**Which of the films that contain phosphorus has the wanted minimum direct gap?**

Among 10 films that contain phosphorus, the one with a minimum direct gap of 1.27 eV is to be found, to within 0.03 eV. The candidates are calculated one at a time in VASP with PBEsol.

The table below gives the mean nearest-neighbour distance for each candidate, as obtained in earlier calculations.

```
candidate         crystal structure    film  mean nearest-neighbour distance (Å)
Cd2PCl(11-20)                  P3m1   6.4 Å                                 2.48
In3AsP2(11-20)                 P3m1   8.4 Å                                 2.54
Al2GaInP4(010)                   Cm   9.8 Å                                 2.36
Al5AsP2N2(11-20)                R3m   7.1 Å                                 2.10
GaBP2(11-20)                   P3m1   7.0 Å                                 2.03
AlIn2As2P(010)                 Imm2  18.7 Å                                 2.48
MgSiP2(010)                  Pna2_1  12.1 Å                                 2.28
CaZn2P2(10-11)                P-3m1   9.2 Å                                 2.45
ZnAlPS(11-20)                   R3m   9.6 Å                                 2.29
Al4GaAsP4(010)                   Cm   7.8 Å                                 2.34
```

From earlier results it is known that, for films that contain phosphorus, the minimum direct gap is mostly smaller when the mean nearest-neighbour distance is larger. This rule, which is limited to films that contain phosphorus, is followed here.

1. To begin with, the minimum direct gap of Cd2PCl(11-20) is calculated. It is 1.16 eV.
2. The value is too low. The next candidate is therefore CaZn2P2(10-11), whose mean nearest-neighbour distance of 2.45 Å is smaller, and 0.94 eV is found for it.
3. The rule of thumb does not hold for CaZn2P2(10-11): its result has moved away from the target. Other factors besides mean nearest-neighbour distance must play a part, and the search is continued. A smaller mean nearest-neighbour distance should bring the value up, so ZnAlPS(11-20) is chosen, with 2.29 Å. Its result is 1.97 eV.
4. By a linear estimate through the last two points, a mean nearest-neighbour distance of about 2.40 Å would be needed. Of the candidates not yet calculated, Al2GaInP4(010) comes nearest, at 2.36 Å, and its result is 1.26 eV.

With this crystal the target is reached, so no further candidates need to be calculated.